The task is to find the share of Ti replaced by Ta at which the density of Ti2ZnSi (Pmmm) reaches 12.2 g/cm³, within 0.3 g/cm³. This is answered by calculations with AM05 in SIESTA. The settings for which runs can be made are limited to 0, 25, 50, 75 and 100 %. Values between or beyond these cannot be calculated.

At 75 %, the first calculation yields 10.8 g/cm³.

The value is too low, and with only one run the direction is undetermined. The second run, at 100 %, gives 12.4 g/cm³. This meets the target: at 100 %, the result is 12.4 g/cm³, after two runs in total.